**Pressure required for a given lattice parameter a of AlInSbP (Pmm2)**

This search looks for the pressure that gives AlInSbP (Pmm2) a lattice parameter a of 5.246 Å, allowing 0.002 Å. All runs are done in SIESTA 5.4.2 with PBEsol. For this search, runs are limited to 0, 0.5, 1, 1.5 and 2 GPa.

The search starts at 0 GPa, which gives 5.261 Å. 0.5 GPa is chosen next because the value so far is too high and pressure usually shortens the lattice parameters. It gives 5.252 Å.

By a linear estimate through the last two points, the target lies at about 0.83 GPa. The next run uses 1 GPa and yields 5.245 Å. The value is within the tolerance. The search ends.